Searching over the biaxial strain in the (0001) plane for a wanted volume per atom in InGaZnO4 (R3m)

At which biaxial strain in the (0001) plane does the volume per atom of InGaZnO4 (R3m) reach 12.07 Å³, within 0.02 Å³? Calculations with PBE in the unnamed code should answer this. Keep in mind that runs are restricted to -1.5, -0.75, 0, +0.75 and +1.5 %.

The first run, at +1.5 %, gives 12.32 Å³. We are too high at the moment. Since stretching a crystal usually gives it more volume, +0.75 % is the sensible next step. It comes out at 12.22 Å³.

That step went the right way but not far enough, so the next run is further on, at -0.75 %. It gives 12.03 Å³. The target is crossed somewhere between -0.75 % and +0.75 %, so we try 0 %. The result is 12.13 Å³. No available setting hits 12.07 Å³. It lies between the results of the neighbouring settings -0.75 % and 0 %, and both miss the tolerance. Closest is -0.75 % at 12.03 Å³. By linear interpolation, the target would be reached at about -0.45 %.